To find which of 10 crystals of four elements had an effective hole mass of 1.450 mₑ (tolerance 0.060 mₑ), I calculated the effective hole mass candidate by candidate using GPAW with r2SCAN.

The band gap of each candidate was already known from earlier calculations:

| candidate | structure | band gap (eV) |
|---|---|---|
| NaLiY2Te4 | Cm | 1.2 |
| Zn8TeSe3S4 | P3m1 | 0.8 |
| HfGeSn2O8 | Cmm2 | 2.6 |
| Cd6TeSe3S2 | Pm | 0.8 |
| In2CoAg3O6 | C2/m | 1.0 |
| ZrSnSe2S2 | P-4 | 1.4 |
| Sr3HfSn2O9 | Cmmm | 3.4 |
| AlGaAg2Te4 | I-4 | 1.2 |
| K4Ag2AsP | Amm2 | 1.5 |
| Zn3CdTe3Se | R3m | 1.4 |

Earlier results for crystals of four elements showed that those with a larger band gap mostly had a larger effective hole mass, so I used that to guide the choice.

1. My first pick was K4Ag2AsP, with a result of 1.836 mₑ.
2. The result was above the target, so the next candidate needed a smaller band gap. I chose In2CoAg3O6 (1.0 eV), which gave 1.012 mₑ.
3. The result fell short, so the next pick was ZrSnSe2S2, which has a larger band gap (1.4 eV). That gave 1.463 mₑ.

With this crystal inside the tolerance, the search was complete after three runs.